### Finding the biaxial strain in the (001) plane that gives KNbSO2 (P4mm) a set minimum direct gap

We want the biaxial strain in the (001) plane at which the minimum direct gap of KNbSO2 (P4mm) reaches 3.30 eV, within 0.01 eV. G0W0@PBE calculations in ABINIT answer this. Before these calculations we relax all structures with PBE. Only a fixed set of settings is available: 0, +1.5, +3 and +4.5 %.

We begin with 0 %. This gives 3.58 eV. The first run used a setting at one end of the range and gave a value that is too high. Only settings on one side remain. The next run therefore uses +3 %, which gives 3.41 eV. Fit a straight line to the last two points. It predicts the target at about +4.9 %. At +4.5 %, the nearest setting, we obtain 3.30 eV. We are within the tolerance now, and the search stops after three runs.